This section finds the pressure at which the mean nearest-neighbour distance of Ti6GaSb (P-6m2) comes to 2.830 Å, within 0.003 Å, using calculations with PBE in GPAW. Calculations are available only at 0, 2.5, 5, 7.5 and 10 GPa.

Starting at 0 GPa, the result is 2.881 Å. The value found up to this point is too high. Pressure usually brings the atoms closer together, so the search moves to 5 GPa, where the result is 2.844 Å. Drawing a straight line through the last two results puts the target near 6.9 GPa. The run is made at 7.5 GPa, the nearest available setting, and gives 2.828 Å. The target is reached within the tolerance, and the search finishes here.

The runs are listed here in the order in which they were made.

| pressure (GPa) | mean nearest-neighbour distance (Å) |
|---|---|
| 0 | 2.881 |
| 5 | 2.844 |
| 7.5 | 2.828 |